# Control of volume per atom in Al4AuPd (R-3m) by pressure

We determine, with PBE calculations in VASP, the pressure that brings the volume per atom of Al4AuPd (R-3m) to 16.93 Å³ within 0.07 Å³. The available settings are limited to 0, 2.5, 5, 7.5 and 10 GPa.

The first run, at 0 GPa, gives 18.03 Å³. It is known that pressure lowers the volume per atom. With the value so far too high, the search moves to 2.5 GPa, which yields 17.64 Å³. Drawing a straight line through the last two results gives about 7.1 GPa for the target. We use 7.5 GPa, the nearest available setting, and obtain 16.96 Å³. With this result inside the tolerance, the search is complete after three runs.